### Adjusting share of Al replaced by Ga to reach a chosen density in AlAs (rock salt)

The density of AlAs (rock salt) should come to 5.523 g/cm³ (tolerance 0.080 g/cm³). The share of Al replaced by Ga is varied, and each setting is calculated with PBE in CP2K. Calculations are limited to 0, 25, 50, 75 and 100 %.

The first setting tried is 25 %, which gives 4.918 g/cm³. Too low so far, and one run does not show which way to go. A second run at 50 % gives 5.317 g/cm³. Continuing past the last setting, 100 % is tried and yields 6.081 g/cm³. Straight-line estimate: 63 %. The run at 75 %, nearest to it, yields 5.707 g/cm³. Search ends without a match. 50 % and 75 % are adjacent settings, and 5.523 g/cm³ falls between their results. Neither is within the tolerance. The nearer one is 75 %, with 5.707 g/cm³. Linear interpolation puts the target at about 63 %.